The density of ZnO (rock salt) depends on the share of Zn replaced by Mg, and the task is to find the setting at which it equals 6.0 g/cm³ within 0.2 g/cm³. All calculations use MACE-MPA-0+D3(BJ) in MACE. Only the settings 0, 25, 50, 75 and 100 % are available for the runs.

The search begins at 50 %, where the result is 5.2 g/cm³. This is too low, and a single run does not show which way the setting should move, so a second run is made at 75 %. It gives 4.4 g/cm³.

By a linear estimate from the two most recent runs, the target lies at about 25 %. The calculation at the nearest available setting, 25 %, gives 6.0 g/cm³. This result lies close enough to the target, so no further runs are needed.